Among 11 films that contain phosphorus, I searched for the one whose electron affinity is 3.602 eV, with a tolerance of 0.040 eV. I calculated the electron affinity for each candidate in turn using rev-vdW-DF2 in CP2K. All structures were taken from an earlier relaxation with PBE. For each candidate, the band gap is known from earlier calculations, as shown in the following table.

\begin{tabular}{lrrr}
\hline
candidate & crystal structure & film & band gap (eV) \\
\hline
Al2InP3(100) & Cmc2\_1 & 12.0 Å & 1.8 \\
SrIn2P2(11-20) & P6\_3/mmc & 8.3 Å & 0.3 \\
Ga5AsP4(010) & Cm & 7.9 Å & 1.2 \\
AlInAsP(11-20) & P3m1 & 4.1 Å & 1.9 \\
AlBPN(11-20) & P3m1 & 6.3 Å & 2.0 \\
RuP4(001) & P-1 & 11.7 Å & 0.2 \\
Ga4InAs2P3(11-20) & R3m & 8.0 Å & 1.2 \\
GaP(10-10) & wurtzite & 10.1 Å & 1.4 \\
InBP2(11-20) & R3m & 7.4 Å & 0.6 \\
In5As3P2(11-20) & R3m & 4.3 Å & 1.6 \\
AlIn2AsP2(010) & Imm2 & 12.4 Å & 1.1 \\
\hline
\end{tabular}

Earlier results for films that contain phosphorus show that those with a larger band gap mostly have a smaller electron affinity. I used this to guide my choice. I started with AlInAsP(11-20), which gave 3.838 eV. This was too high, so I chose a crystal with a larger band gap next: AlBPN(11-20), whose band gap is 2.0 eV. It gave 3.608 eV. This crystal matches the target of 3.602 eV within the tolerance, which ended my search.